Matching a required minimum direct gap among crystals of space group I4_1/amd

Which of 8 crystals of space group I4_1/amd has a minimum direct gap of 1.466 eV, within 0.100 eV? The minimum direct gap is calculated with LDA (VWN) in FLEUR, one candidate at a time. Relaxation of the crystal structures was done first, with PBEsol. The mean atomic mass of each candidate is already known:

| candidate | mean atomic mass (u) |
|---|---|
| YAlN2 | 36.0 |
| NaScO2 | 25.0 |
| NaBiS2 | 74.0 |
| KScO2 | 29.0 |
| ZrO2 | 41.1 |
| LiScO2 | 21.0 |
| YInN2 | 57.9 |
| ScInN2 | 46.9 |

The search is guided by a trend seen in earlier results for crystals of space group I4_1/amd: where the mean atomic mass is higher, the minimum direct gap is mostly smaller.

The search starts with LiScO2, which gives 3.833 eV.

Too high, so the search moves to a higher mean atomic mass. The choice is YInN2, with 57.9 u, which gives 1.414 eV.

The result lies within the tolerance, so this crystal is the one sought. The search took two runs.